At which strain along [0001] under uniaxial stress does the volume per atom of NbN (NiAs type) reach 10.90 Å³, within 0.01 Å³? We answer this with PBE calculations in CP2K 2026.2. Only the settings 0, +0.8, +1.6 and +2.4 % are admissible for the calculations.

At +1.6 %, the initial calculation yields 10.95 Å³. 0 % is chosen next because the value is too high and stretching a crystal usually gives it more volume. This run gives 10.85 Å³. A straight line through the last two runs reaches the target at about +0.80 %. The nearest available setting, +0.8 %, gives 10.90 Å³. With 10.90 Å³ at +0.8 %, the target is reached. In total, three runs were needed.

The table below summarizes every run in chronological order.

<table>
<tr><th>strain (%)</th><th>volume per atom (Å³)</th></tr>
<tr><td>1.6</td><td>10.95</td></tr>
<tr><td>0</td><td>10.85</td></tr>
<tr><td>0.8</td><td>10.90</td></tr>
</table>